This search goes through 12 crystals of space group Pm, calculating one band gap at a time with rev-vdW-DF2 in CP2K, until one comes within 0.100 eV of 2.749 eV. Note the two steps: the structures were relaxed with PBE, and the properties were calculated afterwards with a different method.

Before the search begins, the mean atomic mass is known for every candidate. The table lists these values.

| candidate | mean atomic mass (u) |
|---|---|
| ZrSi5N8 | 24.6 |
| Sc4Ga3BN8 | 32.0 |
| Si5GeN8 | 23.2 |
| Ge2SnN4 | 45.7 |
| HfSi5N8 | 30.8 |
| Li10PNCl4 | 16.0 |
| Ti2V2CN | 37.3 |
| Ti2Ta2CN | 80.6 |
| Ga3BSb4N8 | 51.2 |
| Al4Ga3BN8 | 27.5 |
| TaSi8SnC10 | 32.2 |
| SiGe5N8 | 35.9 |

For crystals of space group Pm, a higher mean atomic mass has mostly gone together with a smaller band gap in earlier results, and this helps us decide which candidate to try.

The first candidate is SiGe5N8, with a band gap of 2.240 eV.

The value falls short of the target, so we go to a lower mean atomic mass. For HfSi5N8 (mean atomic mass 30.8 u), the result is 2.796 eV.

That is close enough to 2.749 eV, and the search among the crystals is complete.